At which biaxial strain in the (100) plane does the volume per atom of YScGa4N6 (Cm) reach 12.58 Å³, within 0.02 Å³? We answer this with PBEsol calculations in VASP. We pick the answer from -1.6, -0.8, 0, +0.8 and +1.6 %, because those are the only settings we can run.

Our first run uses −1.6 % and returns 12.47 Å³.

The current value is too low. Physics tells us that stretching a crystal usually gives it more volume. On that basis we pick 0 % next and get 12.67 Å³.

From the last two runs, a linear estimate gives about −0.72 %. The nearest setting we can use is −0.8 %, and it gives 12.57 Å³.

With this result inside the tolerance, the search is complete.